## Using the pressure to reach a target product of resistivity and mean free path for TiAl3 (I4/mmm)

Suppose we need the product of resistivity and mean free path of TiAl3 (I4/mmm) to be 14.471 ×10⁻¹⁶ Ω m², to within 0.030 ×10⁻¹⁶ Ω m². At which pressure does that happen? Calculations with PBEsol in VASP can tell us. You cannot pick any value you like here. Runs are possible at 0, 3, 6 and 9 GPa, and at no other settings.

The first calculation, at 9 GPa, gives 13.818 ×10⁻¹⁶ Ω m². The first run already used a setting at the end of the range, and its value came out too low. That leaves only the settings on one side of it, so the next run uses 3 GPa. It gives 14.222 ×10⁻¹⁶ Ω m². A straight line through the last two runs reaches the target at about −0.7 GPa. The nearest available setting is 0 GPa, which gives 14.457 ×10⁻¹⁶ Ω m². Since this lies within the tolerance, no further runs are needed.